### Search over biaxial strain in the (111) plane for a given volume per atom of BAs (zinc blende)

This part of the data set records a search for the biaxial strain in the (111) plane that brings the volume per atom of BAs (zinc blende) to 13.37 Å³, to within 0.05 Å³, using calculations with PET-OMAD-S in UPET. Calculations in this data set can be run only at -2.4, -1.2, 0, +1.2 and +2.4 %, and no intermediate settings are available.

A first calculation at 0 % returns 13.63 Å³. The value so far was too high, and since stretching a crystal usually gives it more volume, the search moved to −1.2 %, which gave 13.36 Å³. This is within the tolerance of the target, so the search ended here after two runs.